**Finding the biaxial strain in the (0001) plane at which MgZn3O4 (P3m1) reaches a chosen mean nearest-neighbour distance**

Calculations with PET-OMat-S in UPET 0.3.1 are used to find out which biaxial strain in the (0001) plane brings the mean nearest-neighbour distance of MgZn3O4 (P3m1) to 1.994 Å, to within 0.001 Å. Only a fixed set of settings is available for the runs, namely -1.6, -0.8, 0, +0.8 and +1.6 %.

At -1.6 %, the first calculation gives 1.988 Å. At this stage the value is too low. Since stretching a crystal usually moves its atoms apart, the search moved to -0.8 %, and the calculation there gave 1.994 Å. This meets the target of 1.994 Å within the tolerance, and the search ends.